Searching crystals of space group Fmmm for a given density of states near the Fermi level

This section searches 8 crystals of space group Fmmm for a density of states near the Fermi level of 0.747 states/eV per atom, with a tolerance of 0.010 states/eV per atom. The calculations use RPBE in SIESTA and proceed candidate by candidate. Before these calculations, the structures were relaxed with PBEsol. For each candidate, the mean atomic mass is known in advance, as listed below.

```
candidate,mean atomic mass (u)
Ti2W5,145.0
FeNiB,41.8
Ta2W3,182.7
Mn2Fe3,55.5
Fe4Co,56.5
Fe2Co,56.9
NbMo2,94.9
W3Mo2,148.7
```

Among crystals of space group Fmmm, a higher mean atomic mass has in earlier results mostly gone together with a lower density of states near the Fermi level. The search draws on this tendency. Starting with W3Mo2, we obtain 0.492 states/eV per atom. This is too low, so a crystal with a lower mean atomic mass comes next. It is Fe2Co, with a mean atomic mass of 56.9 u, and it gives 0.601 states/eV per atom. The next candidate, FeNiB, has a lower mean atomic mass of 41.8 u, since the last result was too low. It gives 0.751 states/eV per atom. The tolerance is satisfied. The search ends with this crystal.